We want to find, among 10 crystals of space group I4_1/a, a crystal with a lattice parameter a of 5.58 Å, allowing 0.04 Å either way. The lattice parameter a is calculated one candidate after another with WC in SIESTA 5.4.2. For each candidate we already know the mean atomic mass, as shown in the following table.

```
candidate  mean atomic mass (u)
BaMoO4                     49.5
ZrHfO4                     55.6
SbAsO4                     43.4
ZrTiO4                     33.8
TiSnO4                     38.4
AgS4I                      60.5
AgReO4                     59.7
AgS4Br                     52.7
LaNbO4                     49.3
Li4HN                       7.1
```

For crystals of space group I4_1/a, earlier results indicate that mean atomic mass and lattice parameter a mostly rise together: those with a higher mean atomic mass tend to have a larger lattice parameter a. We let this steer the search. The search opens with AgS4Br, whose lattice parameter a is 5.91 Å. Since the result is too high, we choose TiSnO4, whose mean atomic mass of 38.4 u is lower. The calculation gives 4.95 Å. From a linear estimate through the last two results, the target should lie at a mean atomic mass near 47.8 u. Of the candidates still open, LaNbO4 at 49.3 u is nearest. It gives 5.38 Å. This is too low, so we turn to a crystal with a higher mean atomic mass: BaMoO4, whose mean atomic mass is 49.5 u. It gives 5.56 Å. The result meets the condition, so this is the crystal sought, found after four runs.